### Search over pressure for a target lattice parameter a in ScAlP2 (P3m1)

Goal: find the pressure at which the lattice parameter a of ScAlP2 (P3m1) reaches 3.951 Å, within 0.003 Å. Calculations with r2SCAN in GPAW are used to answer this. Only 0, 1, 2 and 4 GPa are available as settings for the runs.

First run at 0 GPa: 4.020 Å. With the value too high and the fact that pressure usually shortens the lattice parameters, 2 GPa is the next setting to run. It yields 3.984 Å.

Drawing a straight line through the two latest results puts the target at about 3.8 GPa, so 4 GPa is used as the nearest available setting. Result: 3.951 Å. That is within tolerance, so the search stops here.